At which biaxial strain in the (0001) plane does the strain normal to the plane of LaPd5 (P6/mmm) reach 1.2 %, give or take 0.2 %? Calculations with PBE in CP2K can answer that. Runs are possible at -3, -1.5, +1.5 and +3 %, and at no other settings.

We start at +1.5 % and get −1.3 %.

With the current value too low, we can use a simple physical fact. A crystal that is stretched in a plane usually gets thinner across it. Following this, the search moves to −1.5 % and obtains 1.2 %. This is close enough to the target of 1.2 %, and the search stops.